### Finding the biaxial strain in the (001) plane at which Cd4SeS3 (Cm) reaches a set density

At which biaxial strain in the (001) plane does the density of Cd4SeS3 (Cm) reach 5.200 g/cm³, within 0.010 g/cm³? PET-OMAD-S calculations in UPET answer this. Calculations are available only at -4.5, -3, -1.5 and 0 %.

Starting at 0 %, the value is 5.072 g/cm³.

So far the result is too low. Because stretching a crystal usually lowers its density, the search moves to −3 %. The result there is 5.207 g/cm³.

The value falls within the tolerance, and no further runs are needed.

An interpolation between runs puts the setting for exactly 5.200 g/cm³ near −2.84 %.